# Finding the share of Ta replaced by Ti that gives TaC (rock salt) a chosen heat capacity at 300 K

This section describes a search for the share of Ta replaced by Ti that brings the heat capacity at 300 K of TaC (rock salt) to 17.70 J/(K·mol of atoms), within a tolerance of 0.05 J/(K·mol of atoms). All runs used PET-OMAD-S in UPET 0.3.1. Only the settings 0, 25, 50, 75 and 100 % are accessible in these calculations.

Starting at 0 %, we obtain 18.52 J/(K·mol of atoms). Because the first run was made at an extreme setting and its value came out too high, the search can move in one direction only. With 25 %, the result is 18.26 J/(K·mol of atoms). The linear estimate based on the last two runs is about 79 %. At 75 %, the nearest setting available, the result is 17.73 J/(K·mol of atoms). This is within the tolerance of the target, and the search ends here.